Selection from crystals that contain niobium by density of states near the Fermi level

Which of 9 crystals that contain niobium has a density of states near the Fermi level of 1.0 states/eV per atom, within 0.1 states/eV per atom? Candidates were calculated one at a time with HSEsol in the unnamed code. The crystal structures had been relaxed with PBEsol beforehand.

For all candidates the mean atomic mass was known in advance:

```
candidate  structure  mean atomic mass (u)
TiTaNbC3        Imm2                 59.63
TaNb7         I4/mmm                103.91
Nb7W          I4/mmm                104.27
TaNbVN3         Amm2                 61.14
Nb7V          I4/mmm                 87.66
Nb7Mo         I4/mmm                 93.29
TiTaNbN3        Amm2                 60.62
TaNbRuN3        Amm2                 69.49
Nb2Au3        I4/mmm                155.34
```

Earlier results for crystals that contain niobium showed that those with a higher mean atomic mass mostly had a higher density of states near the Fermi level. This guided the choice of candidates.

For TiTaNbC3, the first candidate, the density of states near the Fermi level came out as 0.2 states/eV per atom.

This was too low, so a crystal with a higher mean atomic mass came next: Nb7W, whose mean atomic mass was 104.27 u. It gave 1.0 states/eV per atom.

That result was within the tolerance, and the search among the crystals ended with this one.